**Searching crystals that contain zinc for a wanted effective electron mass**

Which of these 14 crystals that contain zinc has an effective electron mass of 0.40 mₑ, within 0.01 mₑ? I answered this with SCAN calculations in VASP 6.6.1, one candidate after another. The crystal structures were relaxed beforehand with PBEsol, not with the method used here.

For reference, here is the minimum direct gap of every candidate from earlier calculations.

```
candidate    structure  minimum direct gap (eV)
MgZnGe2O4         P3m1                    0.993
ZnCd3Se4          P3m1                    1.088
ZnGa2Se4           I-4                    1.939
MgZn3Se4            Cm                    2.058
MgZnO2          Pmn2_1                    2.303
Mg3Zn2O5          R-3m                    3.031
Zn3N2O8         P2_1/c                    4.102
ZnGaTlO4           R3m                    0.724
Mg2ZnO3          P-3m1                    3.875
Zn4CdS5            R3m                    2.126
ScZnAlO4           R3m                    3.750
ZnAlInO4           R3m                    2.309
Zn3Se2S           Imm2                    2.044
MgZn4Te2Se3        R3m                    1.198
```

Earlier results for crystals that contain zinc show that those with a larger minimum direct gap mostly have a larger effective electron mass. I use this to guide the choice. The first run, on Mg2ZnO3, gives 0.33 mₑ. That is too low, so I take a crystal with a larger minimum direct gap: Zn3N2O8, with 4.102 eV. It gives 0.40 mₑ. So this is the one, found after two runs.